We seek the biaxial strain in the (0001) plane at which the strain normal to the plane of BaTiTe3 (P6_3/mmc) reaches 0.5 % within 0.1 %, using calculations with PET-MAD-S 1.6 in UPET. Calculations are available only at -2, -1, +1 and +2 %.

Starting at +2 %, the result is -1.0 %. The value so far is too low. Since a crystal that is stretched in a plane usually gets thinner across it, the next setting is -1 %, which gives 0.5 %. This meets the target within tolerance, which ends the search.